**Target mean nearest-neighbour distance of Li3Sb (Fm-3m): search over pressure**

Runs with PBEsol in Quantum ESPRESSO determine at which pressure the mean nearest-neighbour distance of Li3Sb (Fm-3m) comes to 2.745 Å, within 0.008 Å. The settings open to calculation are 0, 3, 6 and 9 GPa, and no others.

First run at 0 GPa: 2.810 Å. The value so far is too high. Since pressure usually brings the atoms closer together, the next run uses 6 GPa, which gives 2.686 Å. A linear estimate through the last two results gives about 3.1 GPa. Nearest available is 3 GPa: 2.740 Å. With 2.740 Å, the run at 3 GPa meets the target after three runs.

Each run described above appears in the following table, in chronological order.

```
pressure (GPa),mean nearest-neighbour distance (Å)
0,2.810
6,2.686
3,2.740
```